I searched 11 crystals of 5 elements for a density of 7.03 g/cm³, allowing 0.10 g/cm³ either way, calculating one candidate at a time with MACE-MPA-0 in MACE. I already had the mean atomic mass of each candidate. The list follows.

<table>
<tr><th>candidate</th><th>structure</th><th>mean atomic mass (u)</th></tr>
<tr><td>BaTiAlBO6</td><td>R3</td><td>31.9</td></tr>
<tr><td>Mg4CoNiIr10B4</td><td>P4/m</td><td>109.0</td></tr>
<tr><td>ScAlGa3InN6</td><td>Cm</td><td>40.0</td></tr>
<tr><td>CdCuSeSO8</td><td>Cm</td><td>34.6</td></tr>
<tr><td>Rb2Ti2Cu2PN3</td><td>Fmm2</td><td>46.7</td></tr>
<tr><td>ZrRuSnPbO6</td><td>R3m</td><td>61.4</td></tr>
<tr><td>Al2InBSb2As2</td><td>Pmm2</td><td>71.6</td></tr>
<tr><td>Al2InBSb2P2</td><td>Pmm2</td><td>60.6</td></tr>
<tr><td>CaZrHfPbO6</td><td>F-43m</td><td>61.3</td></tr>
<tr><td>ZrHfSi4Sn2O16</td><td>P-4m2</td><td>36.5</td></tr>
<tr><td>Sc3Zr2HfFeTe2</td><td>Pm</td><td>89.7</td></tr>
</table>

In my earlier results for crystals of 5 elements, those with a higher mean atomic mass mostly also have a higher density. I used this to guide the choice, but only within crystals of 5 elements.

For the first candidate, BaTiAlBO6, I obtained 3.93 g/cm³.

The result was below the target, so the next run was CaZrHfPbO6, with its higher mean atomic mass of 61.3 u. It gave 7.08 g/cm³.

This crystal is the one I was looking for, so the search ends here.